On the strain along [110] under uniaxial stress required for a given transverse strain of Mn3Co3Pt2 (P4mm)

I searched for the strain along [110] under uniaxial stress that gives Mn3Co3Pt2 (P4mm) a transverse strain of −0.374 %, accepting a deviation of 0.070 %. All runs used PET-OMat-S with UPET. The available settings are limited to -2.4, -1.2, +1.2 and +2.4 %, so the answer has to be taken from among these.

At +2.4 %, the calculation gives −0.684 %. Because a crystal that is stretched in one direction usually shrinks across it, and the current value is too low, the appropriate next step is +1.2 %. The run there gives −0.351 %. This agrees with −0.374 % within the tolerance, so no further runs are needed. If one interpolates between the runs, a value of exactly −0.374 % corresponds to about +1.28 %.